Our question: which of 9 crystals of three elements has a mean nearest-neighbour distance of 3.1962 Å, within 0.0400 Å? We calculate the mean nearest-neighbour distance for one candidate at a time, with SCAN in VASP.

The table below lists the mean atomic mass of each candidate. These values are already known.

| candidate | structure | mean atomic mass (u) |
|---|---|---|
| Rb2TeI6 | Fm-3m | 117.8 |
| KNbO3 | R3m | 36.0 |
| TiNbGe4 | F222 | 71.9 |
| VBiSe4 | Cm | 96.0 |
| SiGeSn3 | Pm | 91.4 |
| GaAlAs2 | R3m | 61.6 |
| ZrRu3C | Pm-3m | 81.3 |
| ScGaN2 | P3m1 | 35.7 |
| ScInTe2 | R-3m | 103.7 |

Among crystals of three elements, a higher mean atomic mass mostly goes with a larger mean nearest-neighbour distance. This guides our choice.

We begin with SiGeSn3. Its calculated mean nearest-neighbour distance is 2.5978 Å. Since the value is too low, a crystal with a higher mean atomic mass is chosen next. This is Rb2TeI6, with 117.8 u, and it gives 3.2104 Å. That is our crystal. In total we made two runs.